Finding the share of Zr replaced by Hf that gives Zr3CN2 (I4/mmm) a target lattice parameter b

The lattice parameter b of Zr3CN2 (I4/mmm) should come to 4.565 Å, within 0.004 Å. Runs with PET-MAD-S 1.6 in UPET search for the share of Zr replaced by Hf that gives it. Runs are possible only at 0, 33.3, 50, 83.3 and 100 %.

The first run, at 83.3 %, gives 4.575 Å.

Too high. One run gives no direction, so the second is at 100 %, giving 4.563 Å. This is within tolerance of the target, so the search ends.